### Finding a crystal with a chosen band gap among crystals that contain selenium

The task is to find, among 15 crystals that contain selenium, one with a band gap of 0.57 eV (within 0.06 eV). Candidates are calculated one by one using rSCAN in GPAW 26.7.0. Before the calculations, each structure was relaxed with r2SCAN+D3(BJ).

The table below gives the mean atomic mass of each candidate, which is known beforehand.

```
candidate,structure,mean atomic mass (u)
In2TeSe,P6_3mc,109.05
ScAlSe3,P3m1,61.77
Al8Te3Se3S2,Pm,56.23
ZrHfSe4,P2/c,97.60
ZrHfTe2Se2,P-3m1,113.81
CdSe,P6_3/mmc,95.69
Sc3SbTe4Se2,Pm,92.50
TaNbTe2Se2,P3m1,114.50
HfSnSe2S2,P-3m1,86.54
Pt5TeSe8S,P3m1,117.79
SeI2,rutile,110.92
Bi2Se3,R-3m,130.97
Ga2TeSe,P-6m2,86.50
GaSe,R3m,74.35
CdSe,zinc blende,95.69
```

Earlier results for crystals that contain selenium show that those with a higher mean atomic mass mostly have a smaller band gap. We use this to choose the next candidate. The first candidate is ZrHfTe2Se2. Its band gap comes out at 0.00 eV. That is too low, so next is a crystal with a lower mean atomic mass. This is Sc3SbTe4Se2, at 92.50 u, and it gives 0.80 eV. The linear estimate is a mean atomic mass of about 98.63 u. ZrHfSe4, whose mean atomic mass is 97.60 u, comes nearest and gives 0.67 eV. Since the result is too high, we turn to In2TeSe, which has a higher mean atomic mass (109.05 u). It gives 0.54 eV. This is the one. No further candidates are needed.